For ZrGePb2O6 (Amm2), we searched for the biaxial strain in the (100) plane at which the volume per atom equals 12.87 Å³ to within 0.03 Å³, using PBEsol as implemented in VASP 6.6.1. Only the settings -3.6, -2.4, -1.2 and 0 % are accessible in these calculations.

The first run, at −2.4 %, gives 13.08 Å³.

At this point the value is too high. It is known that stretching a crystal usually gives it more volume. Following this, we chose −3.6 %, which gives 12.88 Å³. This is within the tolerance, so the search is complete.